At which share of Sn replaced by Pt does the mean nearest-neighbour distance of SnS2 (CdI2 type) reach 2.3779 Å, to within 0.0040 Å? Calculations with HSE06+D3 in VASP answer the question. The available runs cover 0, 25, 50, 75 and 100 % and nothing in between.

Starting from 0 %, the calculation gives 2.5571 Å. An extreme setting was tried first, and the result was too high. The settings on the far side of it do not exist, so the search turns to 25 %. This run gives 2.4548 Å. Treating the change between the last two runs as linear, we expect the target near 44 %. The run at 50 %, the nearest available, gives 2.4066 Å. The last two results, joined by a straight line, suggest about 65 %. At 75 %, the nearest setting on offer, the value is 2.3897 Å. Drawing a straight line through the last two points puts the target near 92 %. The closest setting we can use is 100 %, and it yields 2.3707 Å. Between 75 % and 100 %, neighbours among the available settings, the results bracket the target of 2.3779 Å without either landing inside the tolerance. 100 % comes closest, at 2.3707 Å. Linear interpolation places the target at about 91 %.

For reference, the runs appear below in the sequence in which they were made.

| share replaced (%) | mean nearest-neighbour distance (Å) |
|---|---|
| 0 | 2.5571 |
| 25 | 2.4548 |
| 50 | 2.4066 |
| 75 | 2.3897 |
| 100 | 2.3707 |